Our aim was to tune the pressure until the minimum direct gap of CsAu (CsCl type) came within 0.05 eV of 0.89 eV. All runs were done in GPAW 26.7.0 with r2SCAN. The runs were limited to 0, 2, 4, 6 and 8 GPa, so no other settings were available to us.

At 4 GPa, the result is 1.27 eV. This is too high, and one run cannot tell us which way to go, so we tried 0 GPa next. It gives 1.84 eV.

A linear estimate based on the last two runs gives about 6.7 GPa. We ran 6 GPa, as close to that as possible, and obtained 1.07 eV. Drawing a straight line through the last two results puts the target near 7.4 GPa, so we ran the closest available setting, 8 GPa, and got 0.89 eV. This is close enough to 0.89 eV, and we are done after four runs.